Which strain along [0001] under uniaxial stress gives In3B3AsP5 (P3m1) a uniaxial stress of 2.2 GPa, within 0.4 GPa? Calculations with PBE, carried out in GPAW, settle this. Runs can be carried out at -2, -1, +1 and +2 %, and at no other setting.

A first run at -2 % gives -4.6 GPa.

Because more stretching needs more tensile stress, the search can respond to a value that is too low in a definite way. It continues with +1 %. That run gives 2.1 GPa.

The target of 2.2 GPa is thus met within the tolerance. The search ends after two runs.